## Finding a crystal with a given minimum direct gap among crystals that contain tin

Which of 11 crystals that contain tin has a minimum direct gap of 3.7 eV, within 0.1 eV? To answer this, the minimum direct gap was calculated for one candidate at a time with HSE03 in the unnamed code. The geometries used here come from an earlier relaxation with PBE.

The table that follows gives the mean atomic mass of each candidate, known in advance.

| candidate | structure | mean atomic mass (u) |
|---|---|---|
| GeSn3O8 | C2/m | 46 |
| Sr2TiSnO6 | Pmm2 | 44 |
| SnSiO4 | I-4 | 35 |
| Sr2HfSnO6 | I4/m | 57 |
| ZrTiSn2O6 | Pmm2 | 47 |
| SnC | zinc blende | 65 |
| ZrSn3S8 | R-3m | 59 |
| SnC | P6_3mc | 65 |
| Zr3Sn3N8 | Imm2 | 53 |
| MgZnSn4O10 | Amm2 | 45 |
| SnC | R3m | 65 |

Among crystals that contain tin, a higher mean atomic mass has mostly gone with a smaller minimum direct gap in earlier results, and the choice of candidates follows this trend.

To begin, SnSiO4 is taken, giving a minimum direct gap of 4.9 eV. Too high. A crystal with a higher mean atomic mass is chosen, Sr2TiSnO6 (44 u), and gives 4.3 eV. From a straight line through the two most recent results, the target corresponds to a mean atomic mass of roughly 53 u. The nearest remaining candidate, Zr3Sn3N8 (53 u), gives 1.8 eV. A linear estimate from the last two results places the target near a mean atomic mass of 46 u, so GeSn3O8, at 46 u the closest among those left, is calculated next. It yields 2.1 eV. Since the value is below the target, the next choice is MgZnSn4O10, whose mean atomic mass is lower at 45 u. The result is 2.8 eV. Based on the results so far and the rule guiding the search, the sought crystal should have a mean atomic mass between 44 u and 45 u. None of the untried candidates falls in this interval, so the search ended without a match after five runs. The closest result was that of Sr2TiSnO6, at 4.3 eV.